The biaxial strain in the (001) plane giving a volume per atom of 14.53 Å³ ± 0.04 Å³ for SiSn3C4 (P-43m) is sought. Runs are made with PBE in VASP. Only the settings -2.4, -1.2, 0, +1.2 and +2.4 % are available for calculation.

Run 1, at 0 %: 14.72 Å³. Because stretching a crystal usually gives it more volume, and the value obtained so far is too high, the search was moved to -2.4 %. This run gave 14.30 Å³. The last two runs, joined by a straight line, put the target near -1.1 %. At -1.2 %, the nearest available setting, 14.51 Å³ is obtained. The result lies within the tolerance of the target, so the search was ended after three runs.